Choosing one of the crystals that contain silicon by its maximum zone-centre phonon frequency without LO shift

I tried to identify which of 11 crystals that contain silicon has a maximum zone-centre phonon frequency without LO shift matching 1004.08 cm⁻¹ within 30.00 cm⁻¹. For this I ran PET-MAD-S 1.6 calculations in UPET, one candidate at a time.

Before calculating anything, I listed the known mean atomic mass of every candidate.

| candidate | mean atomic mass (u) |
|---|---|
| Si4Ge2SnC3 (R3m) | 41.2 |
| Ni3Si (Cu3Au type) | 51.0 |
| TaMoSiC (R3m) | 79.2 |
| InSi2SbO8 (I-4m2) | 35.1 |
| ZrTa3Si2 (Pmc2_1) | 115.0 |
| Ti2Pt2SiGe (R3m) | 97.8 |
| SiGeSn2O8 (R3m) | 38.8 |
| ZrHfSiGe (Pmn2_1) | 92.6 |
| TiVSi3Ge (C2) | 42.6 |
| MoSiAs (P4/nmm) | 66.3 |
| LaRu3Si2 (P6/mmm) | 83.0 |

Among crystals that contain silicon, a higher mean atomic mass mostly goes with a lower maximum zone-centre phonon frequency without LO shift, according to earlier results. This helped me decide which candidate to try.

1. The first candidate I calculated was ZrTa3Si2, and its maximum zone-centre phonon frequency without LO shift came out as 382.15 cm⁻¹.
2. This was too low, so I chose a crystal with a lower mean atomic mass next: Ni3Si, whose mean atomic mass is 51.0 u. It gave 327.36 cm⁻¹.
3. The result for Ni3Si moved away from the target, against the rule of thumb, so the mean atomic mass is clearly not all that matters. I continued the search anyway. Since the result was below the target, I moved to a lower mean atomic mass and tried InSi2SbO8 (35.1 u), which gave 1022.52 cm⁻¹.

That meets the target of 1004.08 cm⁻¹ within the tolerance, so this is the crystal I wanted, found after three runs.